We are looking among 15 crystals that contain zinc for one with a formation energy of -1.2501 eV/atom, give or take 0.0900 eV/atom. Candidates are calculated one by one with MACE-MPA-0 in MACE. Each candidate's mean atomic mass is known beforehand and is listed here.

```
candidate      structure  mean atomic mass (u)
DyZnPO              R-3m                 68.71
Zn5SeS4             Immm                 53.41
ZnCdSi4O10          Amm2                 28.13
ZnSnO2                Pm                 54.02
MgTiZnSnO6            R3                 35.23
MgZn3O4             Pmm2                 35.56
ZnCdSnO4          Pmc2_1                 51.50
TaZn3         Cu3Au type                 94.27
CaZnO2          I4_1/amd                 34.36
ZnCdO2            Pmn2_1                 52.45
Zn6Te5S             P31m                 88.53
Nb6ZnSn             Pm-3                 92.69
Zn3PbTe2Se2           Pm                102.06
CsZn2        cubic Laves                 87.89
Zn3TeSeS            P3m1                 72.46
```

Among crystals that contain zinc, those with a higher mean atomic mass mostly have a higher formation energy as well, judging by earlier results. That shapes which candidate we try.

We start with TaZn3. Its formation energy is -0.0636 eV/atom. Too high. Next is ZnSnO2, whose mean atomic mass is lower at 54.02 u, and it gives -1.2782 eV/atom. The search is done, since this crystal is the match. Total: two runs.